The study searches 9 crystals that contain nitrogen for one with an effective hole mass of 0.35 mₑ, within 0.04 mₑ. We compute the effective hole mass for one candidate after another, using SCAN in VASP.

The following table collects the band gap of the candidates, taken from earlier calculations.

```json
[
  {"candidate": "Al6As3P2N (P31m)", "band gap (eV)": 1.29},
  {"candidate": "InB2PN2 (P3m1)", "band gap (eV)": 0.63},
  {"candidate": "CaCN2 (R-3m)", "band gap (eV)": 3.89},
  {"candidate": "ScGaB2N4 (P-42m)", "band gap (eV)": 2.69},
  {"candidate": "YAlN2 (R-3m)", "band gap (eV)": 1.06},
  {"candidate": "ScInN2 (R-3m)", "band gap (eV)": 2.27},
  {"candidate": "AlIn5N6 (P31m)", "band gap (eV)": 0.58},
  {"candidate": "Y2AlGaN4 (I-4)", "band gap (eV)": 3.10},
  {"candidate": "YGa3InN5 (Imm2)", "band gap (eV)": 1.16}
]
```

Earlier results for crystals that contain nitrogen show that those with a larger band gap mostly have a larger effective hole mass. This guides the choice of candidates. We begin with ScInN2, which gives 0.42 mₑ. Since the value lies above the target, we choose a smaller band gap and calculate Al6As3P2N (1.29 eV), which gives 0.34 mₑ. The search therefore ends with this crystal after two runs.